# Which of the crystals that contain oxygen reaches the wanted Young's modulus?

Which of 8 crystals that contain oxygen has a Young's modulus of 280.8 GPa, within 8.0 GPa? We calculate the Young's modulus one candidate at a time with r2SCAN+D3(BJ)-ATM in the unnamed code.

We start from the formation energy of each candidate, which earlier calculations provide. These values appear in the table below.

| candidate | formation energy (eV/atom) |
|---|---|
| LaTaSiGeO8 (I-4m2) | −2.82 |
| Mg2SnO4 (spinel) | −2.52 |
| MgZn3Cd2O6 (P31m) | −1.67 |
| V2O5 (P-1) | −2.43 |
| LaSc2BiO6 (R3) | −3.22 |
| La2YAl3O9 (P-3m1) | −3.63 |
| AsPO4 (Cmcm) | −1.69 |
| LaTaSi2O8 (I-4m2) | −3.11 |

For crystals that contain oxygen, earlier results link a higher formation energy to a lower Young's modulus in most cases, and we pick candidates accordingly. We start with V2O5, which gives 60.0 GPa. We need a higher result, so we take La2YAl3O9, with a lower formation energy of −3.63 eV/atom. The calculation gives 357.7 GPa. From the last two points, a straight line gave about −3.32 eV/atom for the formation energy at the target. LaSc2BiO6, with −3.22 eV/atom, was nearest among those left and gave 174.8 GPa. The search ends here without a match. The results so far and the search rule place the wanted crystal at a formation energy between −3.63 eV/atom and −3.22 eV/atom, but none of the untried candidates falls in that range. The closest result is that of La2YAl3O9, at 357.7 GPa.